## Selecting a crystal by formation energy from among crystals that contain hafnium

This workflow searches 12 crystals that contain hafnium for a formation energy of -3.541 eV/atom, accepting results within 0.100 eV/atom. Each candidate is calculated in turn with r2SCAN+D3(BJ) in the unnamed code.

Below, the candidates are listed together with their mean atomic mass, which is known beforehand.

```
candidate           mean atomic mass (u)
HfSn2SeS5 (P3m1)                    72.8
ZrHfTeS3 (Cm)                       82.2
HfTaSe4 (P-6m2)                    112.6
HfPtSe4 (P2/m)                     114.9
HfPtS4 (P2/m)                       83.6
HfTiGe (R3m)                        99.7
Hf2AlPt2Sb (I-42d)                 149.3
Ba2HfO4 (I4/mmm)                    73.9
ZrHfO4 (Pmmn)                       55.6
HfSnSe2S2 (P3m1)                    86.5
HfO2 (Pca2_1)                       70.2
KLaHf2O6 (I-42m)                    63.1
```

Among crystals that contain hafnium, a higher mean atomic mass has mostly gone with a higher formation energy in earlier results. The search uses this to decide which candidate to try.

The first candidate is HfPtSe4, with a calculated formation energy of -0.908 eV/atom. As the value exceeds the target, a crystal with a lower mean atomic mass is chosen next. This is KLaHf2O6, at 63.1 u, and the result is -3.569 eV/atom. As this falls within the tolerance, the search ends with this crystal after two runs.